The share of Si replaced by Pb needed for a given volume per atom of HfNiSi (half-Heusler)

For HfNiSi (half-Heusler), the question is which share of Si replaced by Pb gives a volume per atom of 18.0 Å³, with a tolerance of 0.2 Å³. The runs use SevenNet-0 in SevenNet. Calculations are available only at 0, 25, 50, 75 and 100 %.

At 25 %, the first calculation gives 17.2 Å³. The result lies below the target. Since one run cannot show the direction, a second one is made at 75 %. It yields 19.0 Å³. On a straight line through the last two runs, the target falls at roughly 47 %. The next run is therefore at 50 %, which gives 18.1 Å³. The result is within the tolerance, and with that the search is complete after three runs.